Which of 12 crystals with the spinel structure that contain sulfur has a formation energy of -0.6184 eV/atom, within 0.0500 eV/atom? We calculate the formation energy one candidate at a time with PBEsol in GPAW 26.7.0.

Each candidate's volume per atom, taken from earlier calculations, is listed in the table.

| candidate | volume per atom (Å³) |
|---|---|
| ZnCo2S4 | 15.292 |
| Lu2MgS4 | 22.955 |
| In2CuS4 | 20.345 |
| FeCo2S4 | 13.808 |
| Co2PdS4 | 15.054 |
| ZnAl2S4 | 17.756 |
| Fe2HgS4 | 16.924 |
| Ti2FeS4 | 17.219 |
| Ga2CdS4 | 19.962 |
| CaAl2S4 | 20.754 |
| Lu2CdS4 | 23.479 |
| Co2CuS4 | 14.592 |

Guided by earlier results, in which crystals with the spinel structure that contain sulfur with a larger volume per atom mostly show a lower formation energy, the search proceeds accordingly. The first candidate, Co2PdS4, gives -0.5321 eV/atom. To lower the result, the next candidate has a larger volume per atom: ZnCo2S4 at 15.292 Å³, yielding -0.6138 eV/atom. This is the crystal sought, found after two runs.